**Adjusting pressure to reach a chosen lattice parameter b in TiPbSO2 (Amm2)**

Which pressure brings the lattice parameter b of TiPbSO2 (Amm2) to 5.564 Å, within 0.005 Å? Calculations with CHGNet 0.3.0, done in the chgnet package, settle this. The choice of setting is limited to 0, 4, 8 and 12 GPa.

At 0 GPa, the first run gives 5.642 Å. Result so far: too high. From physics, pressure usually shortens the lattice parameters. The search therefore continues with 4 GPa, which gives 5.588 Å. The last step went the right way, but not far enough. The next run is at 8 GPa. It gives 5.562 Å. The target 5.564 Å is met within the tolerance. The search ends here.